This section seeks, among 13 crystals of space group Amm2, one whose mean nearest-neighbour distance is 2.56 Å within 0.04 Å. Each candidate is calculated in turn with PET-OMAD-S in UPET.

The mean atomic mass is already known for every candidate and is listed below.

| candidate | mean atomic mass (u) |
|---|---|
| Mo3B2C | 53.6 |
| PbTiO3 | 60.6 |
| CaCdS2O8 | 28.7 |
| ZnHg3TeSe2S | 123.1 |
| Ta5NbC3N3 | 89.6 |
| Sc2Al3InN6 | 30.8 |
| CuSbS2 | 62.4 |
| Al2GaInP4 | 45.3 |
| Hf3TiO8 | 59.3 |
| LiY3Mg3Ag2 | 62.5 |
| LiBC5 | 11.1 |
| ZrTeO5 | 42.7 |
| TaCuS3 | 68.1 |

The choice of the next candidate draws on earlier results for crystals of space group Amm2: there, a higher mean atomic mass mostly accompanies a larger mean nearest-neighbour distance. The first candidate is LiBC5, with a mean nearest-neighbour distance of 1.58 Å. With the value too low, Ta5NbC3N3 follows, having a higher mean atomic mass of 89.6 u. It gives 2.10 Å. To bring the value up, the next candidate is ZnHg3TeSe2S, whose mean atomic mass is higher at 123.1 u. The result is 2.56 Å. This crystal is therefore the one that was sought.